# Matching a prescribed effective hole mass within crystals of four elements

Among 12 crystals of four elements, one with an effective hole mass of 1.425 mₑ within 0.060 mₑ is sought. Candidates are calculated one after another using r2SCAN in VASP.

The band gap of every candidate is known from earlier calculations and is given in the following table.

| candidate | band gap (eV) |
|---|---|
| Ga6Sb4AsP (Cm) | 0.42 |
| SiSn3Se7S (P1) | 1.97 |
| ScNbPb2O6 (Amm2) | 3.15 |
| YScAlN3 (Pm) | 0.99 |
| Bi4Se4I3Br (Pm) | 1.80 |
| LiAgGeS3 (P2_1) | 2.08 |
| Pb4TeSeS2 (P2/m) | 0.50 |
| Mg3Zn2CdO6 (P3m1) | 1.42 |
| Sc3Al3B2N8 (Pm) | 2.40 |
| Al2GaAsP2 (Cm) | 1.77 |
| AlInCdO4 (R3m) | 1.51 |
| AlIn3Ag4Te8 (C2) | 0.77 |

The choice of candidates rests on a trend seen in earlier results for crystals of four elements, where a larger band gap mostly comes with a larger effective hole mass.

For the first candidate, Pb4TeSeS2, the calculation gives 0.140 mₑ. The value lies below the target. The search therefore moves to Bi4Se4I3Br, with a larger band gap of 1.80 eV, and obtains 1.086 mₑ. By a linear estimate, the target corresponds to a band gap of about 2.27 eV. Sc3Al3B2N8, whose band gap of 2.40 eV is nearest among the remaining candidates, yields 1.392 mₑ. With its result inside the tolerance, this crystal is the one sought, and no further candidates are examined.